**Surface energy search among films with (010) faces**

Goal: a surface energy of 1.735 J/m², within 0.040 J/m², among 13 films with (010) faces. Method rigid-ion Morse, program LAMMPS 22 Jul 2025, one crystal per run.

From earlier calculations, mean nearest-neighbour distance is already available for each candidate:

```
candidate       crystal structure    film  mean nearest-neighbour distance (Å)
BaSr4O5(010)                 Immm   7.8 Å                                 2.58
ZrTiO4(010)              P2_12_12   5.1 Å                                 1.91
Al2SiGeO7(010)                 Cm   7.9 Å                                 1.70
GeO2(010)                    Pbcn  13.5 Å                                 1.81
Mg5ZnO6(010)                 Cmmm  12.7 Å                                 2.10
CaSc2ZrO6(010)             P2_1/c   5.1 Å                                 2.06
Mg2ZnO3(010)                 Immm   8.5 Å                                 2.10
SrFeCuO3(010)                Amm2   5.9 Å                                 1.95
TiSiO4(010)                Pmc2_1  15.3 Å                                 1.65
Mg4ZnO5(010)                 Immm   6.3 Å                                 2.10
Sr3Ca2O5(010)                C2/m   3.5 Å                                 2.35
MgZnO2(010)                    Cm   6.6 Å                                 1.93
ZrGeO4(010)                  Cmmm  13.4 Å                                 1.92
```

Previous results for films with (010) faces: larger mean nearest-neighbour distance, mostly lower surface energy. Used to order the candidates.

First candidate: Mg4ZnO5(010). Surface energy: 1.088 J/m². Below target, so smaller mean nearest-neighbour distance next: GeO2(010), mean nearest-neighbour distance 1.81 Å, gives 1.716 J/m². This is the crystal sought. Search closed.